The question for Ga2InP3 (P3m1) is at which biaxial strain in the (0001) plane its mean nearest-neighbour distance reaches 2.383 Å, within 0.001 Å. We answer it with PBEsol calculations in VASP 6.6.1. Only the settings 0, +0.5, +1 and +1.5 % are available for runs.

Our first calculation was done at 0 %. It gives 2.380 Å. Our current value was too low. Physics helps here: stretching a crystal usually moves its atoms apart. That fixes the side of the next setting, +0.5 %, and the run there gave 2.383 Å. That meets the target of 2.383 Å within the tolerance, which ends the search after two runs.